I look among 13 crystals that contain arsenic for one with a minimum direct gap of 1.408 eV, to within 0.100 eV. Each candidate is calculated in turn with r2SCAN in the unnamed code. I collect the formation energy of each candidate from earlier calculations in the table below.

```
candidate,structure,formation energy (eV/atom)
B4AsP3,R3m,-0.375
Ga4SbAs3,Cm,-0.360
In4AsP3,R3m,-0.375
Ga4AsP3,R3m,-0.502
GaIn2AsP2,Cm,-0.402
In2BAsP2,Cm,-0.135
GaIn6As7,R3,-0.396
AlInSbAs,P3m1,-0.347
In3AsP2,I-4m2,-0.376
In6SbAsP4,C222,-0.330
Al4AsP3,R3m,-0.714
Ga2In2AsP3,R3m,-0.410
Al6Sb3As2P,Cm,-0.416
```

My choice follows earlier results for crystals that contain arsenic, in which a higher formation energy mostly came with a smaller minimum direct gap.

First candidate: Al4AsP3. Its minimum direct gap comes out as 2.628 eV. Too high. I switch to a higher formation energy, choosing Ga4AsP3 at -0.502 eV/atom: 1.670 eV. Linear estimate: a formation energy of about -0.444 eV/atom. Among the remaining crystals Al6Sb3As2P comes closest at -0.416 eV/atom. It gives 1.075 eV. No match found. I made three runs in total. The data so far and the search rule suggest the crystal should have a formation energy from -0.502 eV/atom to -0.416 eV/atom, but every candidate left untried falls outside that range. The closest was Ga4AsP3 (1.670 eV).